Goal: pick, from 15 crystals that contain germanium, a crystal with a minimum direct gap of 0.365 eV within 0.080 eV. The minimum direct gap comes from PBE runs in GPAW, one candidate at a time. A prior rev-vdW-DF2 relaxation fixes the structures used here. The following table gives the mean atomic mass of every candidate.

| candidate | structure | mean atomic mass (u) |
|---|---|---|
| ScGe2SbSe5 | P3m1 | 78.54 |
| Ge2SbAsTe5 | P3m1 | 108.88 |
| GeBi4Te7 | P-3m1 | 150.15 |
| Ge2O3 | Cmcm | 38.65 |
| Ge3SO6 | Cmcm | 34.59 |
| Ge2BrN | Pmn2_1 | 59.79 |
| Sc2Ge2Te5 | P-3m1 | 97.02 |
| Ge3SnS4 | Pm | 58.10 |
| Ge2NCl | Pmn2_1 | 48.68 |
| CdGe2I6 | P-3m1 | 113.23 |
| GeSnTeSe | Pm | 99.48 |
| ScGeSb3Te7 | P3m1 | 114.67 |
| GeSnTeSe | Pmc2_1 | 99.48 |
| Ge8TeSe4S3 | Pm | 70.04 |
| Ge4Te2SeS | Pm | 82.09 |

Among crystals that contain germanium, those with a higher mean atomic mass mostly have a smaller minimum direct gap, according to earlier results. We use this to choose the next candidate.

Starting with Ge2BrN, we obtain 1.033 eV.

That is too high, so the next candidate has a higher mean atomic mass: Sc2Ge2Te5, at 97.02 u. It gives 0.771 eV.

To bring the value down, we pick a crystal with a higher mean atomic mass, ScGeSb3Te7 at 114.67 u. It gives 0.449 eV.

Too high. The next choice is GeBi4Te7, with a higher mean atomic mass of 150.15 u, and it returns 0.393 eV.

This crystal meets the target of 0.365 eV, so the search ends after four runs.